### Search for a specified Young's modulus among crystals of space group R3m

This memo describes a search among 8 crystals of space group R3m for one with a Young's modulus of 283.89 GPa, within 9.00 GPa. Candidates are calculated one by one with GFN1-xTB in tblite.

For each candidate, the volume per atom is already known from previous calculations and is listed below.

\begin{tabular}{lr}
\hline
candidate & volume per atom (Å³) \\
\hline
AlIn2As2P5 & 22.0 \\
Si4GeSnN8 & 9.5 \\
AlGa3InP5 & 22.8 \\
Al3In4P7 & 24.2 \\
Si3Sn7 & 30.1 \\
Si3Ge7 & 23.6 \\
B4As2PN & 11.1 \\
GaB4P2N3 & 9.7 \\
\hline
\end{tabular}

Earlier results for crystals of space group R3m show that those with a larger volume per atom mostly have a lower Young's modulus. This guides the choice of the next candidate.

For AlIn2As2P5, the first candidate, the calculated Young's modulus is 46.25 GPa. Since the result falls short of the target, the next candidate should have a smaller volume per atom. This is Si4GeSnN8 (9.5 Å³), which gives 388.18 GPa. Drawing a straight line through the two most recent results gives a volume per atom of roughly 13.3 Å³. Among those left, B4As2PN (11.1 Å³) is nearest and yields 256.44 GPa. A straight line through the last two results puts the target at a volume per atom of about 10.8 Å³. Of the remaining candidates, GaB4P2N3 comes nearest (9.7 Å³), and it gives 283.75 GPa. This crystal matches the target of 283.89 GPa within the tolerance. The search ends after four runs.